This search goes through 11 crystals of space group R3m that contain oxygen to find a band gap of 2.09 eV, within 0.10 eV. We calculate the band gap with LDA in GPAW for one crystal at a time. The crystal structures come from an earlier relaxation with PBEsol. For every candidate, we already know the mean atomic mass, listed here:

| candidate | mean atomic mass (u) |
|---|---|
| KIO3 | 43 |
| KCNO | 20 |
| Sr2SeSO2 | 53 |
| Rb2IBrO6 | 47 |
| AlInO3 | 38 |
| Ca3AsPO8 | 27 |
| ZrSnPb2O6 | 72 |
| ScZnInO4 | 41 |
| GaInCdO4 | 52 |
| KClO3 | 25 |
| BaTiO3 | 47 |

Among crystals of space group R3m that contain oxygen, a higher mean atomic mass mostly goes with a smaller band gap, as earlier results show. The search uses this to choose its candidates.

A first calculation for Ca3AsPO8 yields 4.37 eV. Too high, so we pick a crystal with a higher mean atomic mass, namely GaInCdO4 at 52 u. It yields 0.63 eV. Since the value is too low, we choose AlInO3, with a lower mean atomic mass of 38 u. The calculation gives 2.16 eV. With this result, the search has found the crystal it needs.